Selecting from crystals that contain calcium by band gap

Among 11 crystals that contain calcium, we look for a band gap of 0.498 eV, to within 0.100 eV, running PBE in Quantum ESPRESSO for one candidate after another. Prior to these calculations, PBEsol was used to relax the structures.

Already known for every candidate is its mean atomic mass, given here.

```
candidate      structure  mean atomic mass (u)
CaMgC2O6             R-3                  18.4
CaBi2               Cmcm                 152.7
CaGe2               R-3m                  61.8
CaO            rock salt                  28.0
Ca4P2O            I4/mmm                  34.0
CaAg2GeO4          I-42m                  49.1
CaAlPbBiO6         F-43m                  57.9
Ba2SrCaTi4O12     I4/mmm                  39.3
CaTi2Pb2          P4/nmm                 110.0
Ca2TiVO6          P4/mmm                  27.5
CaZrGa2O6            R32                  36.7
```

Guiding the choice is a trend from earlier results for crystals that contain calcium: those with a higher mean atomic mass mostly have a smaller band gap.

With CaZrGa2O6 as the starting point, the result is 3.533 eV.

With the value too high, CaGe2 is tried next for its higher mean atomic mass of 61.8 u. Result: 0.000 eV.

Drawing a straight line through the last two points suggests a mean atomic mass of roughly 58.3 u, so CaAlPbBiO6 (57.9 u) is next. It gives 0.423 eV.

The search ends here, after three runs: this crystal meets the target, 0.498 eV.